The aim here is to find the pressure at which the lattice parameter a of CaSbCN (R3m) reaches 4.195 Å within 0.005 Å, using PBEsol calculations in VASP. Runs are available at 0, 0.5, 1 and 1.5 GPa and at no other settings, which means the setting in question can only be one of these.

A first calculation at 0 GPa yields 4.231 Å. It is known that pressure usually shortens the lattice parameters. With the current value too high, this pointed the search toward 1 GPa, and the run there gave 4.162 Å. Drawing a straight line through the two most recent points puts the target at roughly 0.52 GPa, and the run at 0.5 GPa, the nearest available setting, yields 4.194 Å. Since the value is within the tolerance, the search ends at this run, having used three runs in total.